The aim is to find the biaxial strain in the (001) plane at which La3InN (Pm-3m) has a density of 7.011 g/cm³, within 0.010 g/cm³. Method: MACE-MPA-0 in MACE. Runs are possible only at the following settings: -3, -2, -1 and 0 %.

First run: -1 %, result 6.847 g/cm³. -3 % comes next, because stretching a crystal usually lowers its density and the value so far is too low. It gives 7.017 g/cm³. The result lies within the tolerance, so no further run is needed. Between the runs, the target of 7.011 g/cm³ lies at about -2.93 %.